**Setting share of Pt replaced by Pd to obtain a target density for Pt (fcc)**

For Pt (fcc), the share of Pt replaced by Pd was sought at which the density equalled 11.8 g/cm³ to within 0.5 g/cm³. The runs used EAM in LAMMPS. Only the settings 0, 37.5, 62.5, 75 and 100 % were available for the runs.

A first calculation was made at 62.5 %. The result was 15.8 g/cm³. Being too high, the first result alone did not indicate which way to move. A second run at 37.5 % gave 18.1 g/cm³. The last step had gone the wrong way, so the next run was made at 75 %, on the other side. It gave 14.6 g/cm³. The last step had gone the right way but not far enough, so the next run was made at 100 %, further on. It gave 12.0 g/cm³. The tolerance was met at this point, and the search ended.